The aim is to find the share of Ni replaced by Cu at which the lattice parameter a of FeNi3 (Cmmm) reaches 5.0137 Å, within 0.0020 Å. This is determined by calculations with SevenNet-l3i5 in SevenNet 0.13.0. The admissible settings for a run are limited to 0, 4.17, 8.33 and 16.67 %.

The search begins at 4.17 %, where the result is 5.0091 Å. With the value too low and the trend unknown, the next run is placed at 8.33 %, giving 5.0145 Å. As this is within the tolerance of the target value, no further runs were made. The search required two runs.